Search over strain along [1-100] under uniaxial stress for a set mean nearest-neighbour distance of CdS (wurtzite)

CdS (wurtzite): which strain along [1-100] under uniaxial stress gives a mean nearest-neighbour distance of 2.5234 Å, to within 0.0005 Å? Calculations with HISS+SOC in the unnamed code should answer this. The available settings are -2.25, -1.5, -0.75 and 0 %. No runs are possible between or beyond them.

At -0.75 % the result is 2.5290 Å. The result is too high, and stretching a crystal usually moves its atoms apart. Moved to -2.25 % accordingly, which gives 2.5233 Å. Inside the tolerance, so search finished. Total: two runs. Interpolated between runs: 2.5234 Å exactly at roughly -2.224 %.